The mean nearest-neighbour distance of Mg3ZnO4 (Cmmm) should come to 2.101 Å, give or take 0.002 Å. We vary the strain along [010] under uniaxial stress and compute the mean nearest-neighbour distance with PBEsol in SIESTA 5.4.2. Calculations exist for -2.4, -1.6, -0.8 and 0 % and for no other settings.

The first run, at -2.4 %, gives 2.070 Å. The current value is too low, and stretching a crystal usually moves its atoms apart. We therefore try -1.6 % and get 2.086 Å. A linear estimate from the last two runs points to about -0.85 %. We run the nearest setting, -0.8 %, and get 2.102 Å. This is within the tolerance, so the search ends.

Below is the full list of runs, in the order they were made.

<table>
<tr><th>strain (%)</th><th>mean nearest-neighbour distance (Å)</th></tr>
<tr><td>-2.4</td><td>2.070</td></tr>
<tr><td>-1.6</td><td>2.086</td></tr>
<tr><td>-0.8</td><td>2.102</td></tr>
</table>